### CsY2AsC (P4mm): adjusting biaxial strain in the (001) plane to reach a prescribed volume per atom

The aim is to find the biaxial strain in the (001) plane at which the volume per atom of CsY2AsC (P4mm) reaches 34.314 Å³, within 0.050 Å³. This is determined by a series of PET-MAD-S 1.6 calculations in UPET. Within this study, a crystal can be evaluated at -1, -0.5, 0, +0.5 and +1 % only.

Starting at +0.5 %, one obtains 35.075 Å³. The result up to this point is too high. Given that stretching a crystal usually gives it more volume, the setting 0 % is examined next. It gives 34.832 Å³. A linear estimate from the two latest runs gives approximately -1.07 %. The nearest available setting is -1 %, where the result is 34.349 Å³. The result lies within the tolerance, so the search is concluded.